Question: which biaxial strain in the (0001) plane gives AlIn3O6 (R3) a minimum direct gap of 1.725 eV, within 0.010 eV? It is answered by runs with PBE in VASP. Runs can be done only at -1.6, -0.8, 0, +0.8 and +1.6 %.

To begin, 0 % is tried, giving 1.665 eV. That is too low, and one run alone does not show which way to go, so a second run is made at -1.6 %. It gives 1.773 eV. A straight line through the last two runs reaches the target at about -0.89 %. The nearest available setting is -0.8 %, which gives 1.725 eV. That result is close enough to the target of 1.725 eV, and the search stops after three runs.

Below is a summary of all runs, kept in the order in which they were performed.

| strain (%) | minimum direct gap (eV) |
|---|---|
| 0 | 1.665 |
| -1.6 | 1.773 |
| -0.8 | 1.725 |